Which of the 11 crystals that contain zinc has a band gap of 10.400 eV, within 0.200 eV? We calculate the band gap of one candidate after another with Hartree-Fock in VASP 6.6.1. The calculations use crystal structures that had already been relaxed with another method, r2SCAN.

What we know beforehand is the mean atomic mass of every candidate, listed here:

```
candidate             mean atomic mass (u)
ZnCdTe2 (P3m1)                      108.25
MgZn3O4 (R-3m)                       35.56
MgZnTe2 (P3m1)                       86.22
ZnBeTe2 (P3m1)                       82.40
Zn2CdO3 (Imm2)                       48.53
ZnSnO3 (R3c)                         46.42
ZnCdTeSe (Pmm2)                      96.09
Zn2CdS3 (Imm2)                       56.56
Zn3BeTe4 (P-43m)                     89.44
ZnS (zinc blende)                    48.72
ZnCdCu4Ge2Se8 (Amm2)                 75.56
```

Since earlier results for crystals that contain zinc show that a higher mean atomic mass mostly comes with a smaller band gap, we choose the next candidate with this in mind.

Beginning with MgZn3O4, we find a band gap of 12.666 eV. The result is too high, so we pick Zn2CdS3, which has a higher mean atomic mass of 56.56 u. Its calculation gives 9.419 eV. Taking the last two results as points on a straight line places the target at a mean atomic mass near 50.22 u. With 48.72 u, ZnS is the nearest remaining candidate. It gives 10.284 eV. This crystal satisfies the target of 10.400 eV, which ends the search.